### Tuning FeCuSe2 (P-42m) to a chosen density by varying the biaxial strain in the (001) plane

For FeCuSe2 (P-42m), we look for the biaxial strain in the (001) plane at which the density comes to 5.841 g/cm³ within 0.020 g/cm³. All runs use PBEsol and are done in the unnamed plane-wave code. Runs can be done at -3, -1.5, 0, +1.5 and +3 %, but not at any setting in between or beyond.

The search begins at 0 %, with a result of 6.051 g/cm³.

The value we have is too high, and we know that stretching a crystal usually lowers its density. That points us to +1.5 %. This run gives 5.948 g/cm³.

A linear estimate from the last two runs points to about +3.1 %. We use +3 %, the nearest setting we can run, and obtain 5.843 g/cm³.

That is close enough to the target of 5.841 g/cm³, so the search ends after three runs.

Here is the full list of runs, kept in the order in which we made them.

| strain (%) | density (g/cm³) |
|---|---|
| 0 | 6.051 |
| 1.5 | 5.948 |
| 3 | 5.843 |